At which biaxial strain in the (110) plane does the phonon-limited hole mobility at 300 K normal to the strained plane of B2PN (I-42d) reach 265.9 cm²/(V s), to within 8.0 cm²/(V s)? Calculations with PBEsol in Quantum ESPRESSO 7.5 answer the question. For the mobility, the bands were fitted to HSE06 in VASP, and the electron–phonon couplings come from a GGA in Quantum ESPRESSO. The available runs cover 0, +0.5, +1 and +1.5 % and nothing in between.

At +0.5 %, the first calculation yields 114.5 cm²/(V s). To see which way the value moves after a first result that is too low, we add a run at +1 % and obtain 166.8 cm²/(V s). Drawing a straight line through the last two points puts the target near +1.95 %. The closest setting we can use is +1.5 %, and it yields 265.9 cm²/(V s). With the target reached within the tolerance, no further runs are needed. In total the search took three runs.

Here are all the runs from this search, in the order they were carried out.

| strain (%) | phonon-limited hole mobility at 300 K normal to the strained plane (cm²/(V s)) |
|---|---|
| 0.5 | 114.5 |
| 1 | 166.8 |
| 1.5 | 265.9 |